### Looking for the right minimum direct gap among crystals that contain carbon

Which of 10 crystals that contain carbon has a minimum direct gap of 7.12 eV, within 0.20 eV? To find out, we calculate the minimum direct gap with PBE0 in VASP, one candidate at a time. Before these calculations, the structures had been relaxed with LDA. What we already know is the mean atomic mass of each crystal:

```
candidate         mean atomic mass (u)
Si14SnC (P-42m)                     33
CO2 (rutile)                        15
Al2CS (R3m)                         25
Si11C (R3)                          27
TiSi7C8 (P3m1)                      21
BaCO3 (Pnma)                        39
BaCO3 (C2/m)                        39
BaCO3 (R32)                         39
BaCO3 (P6_3/mmc)                    39
TiGeC2 (P6_3mc)                     36
```

For crystals that contain carbon, earlier results show that mean atomic mass and minimum direct gap tend to rise together: a higher mean atomic mass mostly means a larger minimum direct gap. We use this to pick the next candidate.

1. Our first calculation, for Si14SnC, gives 1.38 eV.
2. The result is below the target, so we turn to a crystal with a higher mean atomic mass, namely BaCO3 (Pnma) (39 u), which gives 7.08 eV.

So this is the crystal we set out to find, and it took two runs to get there.